The task is to find which of 9 films with (11-20) faces has an ionisation energy of 5.997 eV, within 0.050 eV. The ionisation energy is computed with HSE06@PBE in GPAW, one candidate at a time. Structural relaxation was done separately, with PBE, ahead of the calculations reported here. The band gaps of the candidates, known from earlier calculations, are as follows:

| candidate | crystal structure | film | band gap (eV) |
|---|---|---|---|
| NaBiTe2(11-20) | R-3m | 4.5 Å | 2.17 |
| AlAgO2(11-20) | R-3m | 5.8 Å | 2.76 |
| GaInN2(11-20) | R3m | 8.5 Å | 1.43 |
| Al2TeC(11-20) | R3m | 5.5 Å | 0.90 |
| SnPbSeS(11-20) | R3m | 4.3 Å | 1.95 |
| AlGaSbAs(11-20) | R3m | 4.2 Å | 2.07 |
| CsRbI2(11-20) | R-3m | 8.1 Å | 4.09 |
| BN(11-20) | wurtzite | 10.2 Å | 5.51 |
| Al2AsP(11-20) | P3m1 | 6.0 Å | 1.79 |

In earlier results for films with (11-20) faces, candidates with a larger band gap mostly showed a higher ionisation energy. That trend guides the selection here. The calculation for BN(11-20), our first candidate, returns 7.606 eV. Since the value is too high, the next choice is AlAgO2(11-20), whose band gap of 2.76 eV is smaller. It yields 6.426 eV. The last two results, joined by a straight line, indicate a band gap of about 1.76 eV. The next candidate is therefore Al2AsP(11-20), whose band gap of 1.79 eV is closest, and the calculation gives 5.996 eV. That result is within the tolerance, so this crystal is the one sought.